For Cd4TeSeS2 (Pm), the aim is to find the share of Cd replaced by Zn at which the lattice parameter a comes to 7.079 Å within 0.030 Å. Calculations with r2SCAN, carried out in VASP 6.6.1, settle the matter. At our disposal are runs at the settings 0, 37.5, 50, 75 and 100 % and at no others, and it is within this set that the answer has to be found.

We begin at 100 %, where the calculation gives 6.547 Å. The search began at an end of the available settings, where the result proved too low. With every remaining option on the opposite side, the natural next step was 75 %, and it produced 6.694 Å.

A linear estimate from the last two results places the target at about 10 %, so the next run is made at 0 %, the closest setting available, and gives 7.068 Å. The value is within the tolerance, so the search stops at this point.